Finding the biaxial strain in the (001) plane that gives GaBAs2 (P-4m2) a chosen mean nearest-neighbour distance

At which biaxial strain in the (001) plane does the mean nearest-neighbour distance of GaBAs2 (P-4m2) reach 2.218 Å, within 0.003 Å? Calculations with MS2 in GPAW answer this. Results can be obtained at -2.4, -1.2, 0, +1.2 and +2.4 % only.

The search starts at 0 %. The result is 2.213 Å. So far the value is too low. It is known that stretching a crystal usually moves its atoms apart. This points to +1.2 % as the next setting. The result is 2.226 Å. The target 2.218 Å is bracketed by two neighbouring settings, 0 % and +1.2 %. Both results lie outside the tolerance. So no setting is found. The closest is 0 %, which gives 2.213 Å. Linear interpolation suggests about +0.5 %.